Which of the crystals that contain titanium has the required transverse speed of sound

Using SevenNet 0.13.0 at the SevenNet-0 level, we looked for a crystal among 12 crystals that contain titanium whose transverse speed of sound is 2.07 km/s, within 0.09 km/s, one calculation at a time. Previous calculations provide the mean nearest-neighbour distance for every candidate, listed below.

```
candidate           mean nearest-neighbour distance (Å)
Ti2NClF2 (Pmmm)                                    2.10
BaSrHfTiO6 (Pmmm)                                  2.18
TiCo2Ag (P-6m2)                                    2.57
TiMo2CN2 (P-6m2)                                   2.18
HfTi6N7 (C2/m)                                     2.12
HfTiN2 (Pmmn)                                      2.17
HfTiMo2Si8 (P2)                                    2.57
ZrHfTi2N4 (P4mm)                                   2.11
Ti3CoPd2Ge3 (Amm2)                                 2.49
Ti2CuMo9 (C2/m)                                    2.69
Ba2ZrTiO6 (P4mm)                                   2.20
TiSiO4 (Cmmm)                                      1.83
```

For crystals that contain titanium, earlier results show that a larger mean nearest-neighbour distance mostly goes with a lower transverse speed of sound. The choice of candidate follows this.

First up is ZrHfTi2N4: its transverse speed of sound comes out at 3.84 km/s. Too high. A larger mean nearest-neighbour distance should help, so Ti3CoPd2Ge3 (2.49 Å) comes next, giving 2.09 km/s. So this is the one, and the search is complete after two runs.